Among 14 crystals of space group Amm2, a crystal with an effective hole mass of 1.518 mₑ, within 0.090 mₑ, was sought. Candidates were calculated one after another using PBE in CP2K. All structures used here had been relaxed beforehand with r2SCAN. Values of minimum direct gap for each candidate, taken from earlier calculations, were as follows.

```
candidate,minimum direct gap (eV)
Zr3HfS8,0.945
Ba3SrTi2O8,1.971
MgSiSnO5,2.682
AlGaIn6Se8,0.440
ZrSiGe2O6,3.118
BaTi2SnO6,2.051
ZrTiGe2O6,2.441
Sr2TiPbO6,1.873
BaCaTi2O6,2.397
Ba2NbBiO6,0.880
Hf2SnPbO6,2.495
ZrHfGe2O6,3.070
Zr3HfSe8,0.445
NaLaZr2O6,3.684
```

Earlier results for crystals of space group Amm2 showed that those with a larger minimum direct gap mostly had a larger effective hole mass. This guided the choice of candidates. The first calculation, for BaTi2SnO6, gave 2.538 mₑ. The value was too high. The search moved to a smaller minimum direct gap with Ba2NbBiO6 (0.880 eV), which gave 0.274 mₑ. A straight line through the last two results put the target at a minimum direct gap of about 1.523 eV. Of the remaining candidates, Sr2TiPbO6 came nearest, with 1.873 eV, and it gave 1.302 mₑ. A straight line through the last two results gave about 2.082 eV for the minimum direct gap at the target. The candidate left closest to this was Ba3SrTi2O8, at 1.971 eV, and it gave 1.534 mₑ. This crystal met the tolerance, and the search ended with it. In total, four runs were made.